**Searching sheets that contain tellurium for a given electron affinity**

Task: search 9 sheets that contain tellurium for an electron affinity of 3.98 eV within 0.03 eV, running PBEsol+D3 in SIESTA for one candidate at a time. The structures had been relaxed beforehand with a different method, PBE+D3(BJ). From earlier calculations, the candidates have the following values of band gap.

\begin{tabular}{lrr}
\hline
candidate & form & band gap (eV) \\
\hline
BiSb3Te4Se2 & 2 layers & 0.424 \\
In2Te5 & 2 layers & 0.854 \\
Bi2Sb2Te3Se3 & 2 layers & 0.372 \\
As2Te3 & single layer & 0.680 \\
BiSbTe3 & 2 layers & 0.476 \\
BiSb3Te6 & 2 layers & 0.448 \\
BiSb5Te6Se3 & 2 layers & 0.419 \\
BiSbTeSe2 & 3 layers & 0.441 \\
GaTe & 3 layers & 0.662 \\
\hline
\end{tabular}

Earlier results for sheets that contain tellurium show band gap and electron affinity mostly moving in opposite directions: a larger band gap, a smaller electron affinity. The next candidate is chosen accordingly.

Candidate 1 is BiSb3Te4Se2, which gives 4.46 eV.

To bring the value down, we choose a larger band gap. GaTe has 0.662 eV and gives 4.00 eV.

GaTe gives 4.00 eV, close enough to 3.98 eV. Two runs were needed.